The substitution energy was to come to 3.7 eV, within 0.1 eV, for one of 10 point defects in crystals that contain silicon. The candidates were calculated singly with PET-MAD-S 1.6 in UPET.

The table below lists the change in volume per atom of each candidate, taken from earlier calculations.

| candidate | crystal structure | defect | change in volume (%) |
|---|---|---|---|
| Si5Ge2Sn5 | Pmm2 | As-doped, cell of 24 atoms | 0.944 |
| CoSi2 | I4/mmm | Al-doped, −1.2% biaxial strain in the (001) plane, cell of 24 atoms | 0.810 |
| Pt2SiGe | Pm | Sb-doped, cell of 32 atoms | 1.636 |
| SiSnC2 | I-42d | Pb-doped, cell of 32 atoms | 0.818 |
| Si3Ge6Sn | Cm | P-doped, cell of 30 atoms | -0.119 |
| FeSi | CsCl type | Sb-doped, cell of 32 atoms | 3.361 |
| Si8Ge3C5 | P-4 | As-doped, cell of 32 atoms | -0.263 |
| Si11Ge | C2 | B-doped, cell of 36 atoms | -2.379 |
| SiGeSn | P3m1 | In-doped, cell of 24 atoms | 1.639 |
| SiGe7 | P3m1 | As-doped, cell of 32 atoms | 1.042 |

Earlier results for point defects in crystals that contain silicon showed that those with a larger change in volume per atom mostly had a higher substitution energy. This guided the choice of candidates.

1. The search began with P-doped Si3Ge6Sn, which gave 0.4 eV.
2. Since the value fell short of the target, Sb-doped FeSi, with its larger change in volume per atom of 3.361 %, was taken next, giving 3.7 eV.

This one fell within the tolerance and was taken as the result of the search for 3.7 eV.